We look among 16 crystals that contain tantalum for one with a mean nearest-neighbour distance of 2.206 Å, within 0.030 Å. The candidates are calculated one after the other with PET-OMat-S, using UPET 0.3.1.

The mean atomic mass is already known for every candidate and is listed in the table below.

```
candidate,structure,mean atomic mass (u)
Ta5P6,P6_3/mcm,99.14
TaTeO,Cmmm,108.18
TiTaAlMo,F-43m,87.94
TaMo2C3,P-6m2,68.15
Ba2YTaF12,C222,48.28
TaAl2,Cmmm,78.30
TaNb4N5,R-3m,62.26
TiTaVSi3,Imm2,60.67
Ti2TaCrC2,P6_3/mmc,58.78
HfTaAl3C4,P-6m2,54.27
Li2TaVO6,R3,34.18
TiTaNb2N4,P4/mmm,58.83
Ta3Mn3Sb2,Pmm2,118.90
TaW2Mo2,Fmm2,148.11
TaAg4W3,Im-3m,145.49
TaVGe4,Pmc2_1,87.07
```

Since earlier results for crystals that contain tantalum show the mean nearest-neighbour distance mostly to be larger when the mean atomic mass is higher, the candidates are chosen with this in mind.

1. For the first candidate, TaAl2, the mean nearest-neighbour distance comes out at 2.741 Å.
2. As the result lies above the target, the next choice is Li2TaVO6, with a lower mean atomic mass of 34.18 u. It gives 1.880 Å.
3. The last two results, taken on a straight line, point to a mean atomic mass of about 50.89 u. We therefore take Ba2YTaF12, whose mean atomic mass of 48.28 u is nearest, and obtain 2.157 Å.
4. Assuming a straight line through the last two results gives an estimated mean atomic mass of 50.77 u. Of the candidates still open, HfTaAl3C4, with 54.27 u, is closest. It gives 2.080 Å.
5. The result for HfTaAl3C4 runs against the expected tendency and moves away from the target. Other things besides mean atomic mass must play a part, so the search continues. Since the value falls short of the target, the next candidate should have a higher mean atomic mass. This is TaNb4N5, at 62.26 u, which yields 2.210 Å.

Since this agrees with 2.206 Å, the crystal sought has been found, after five runs.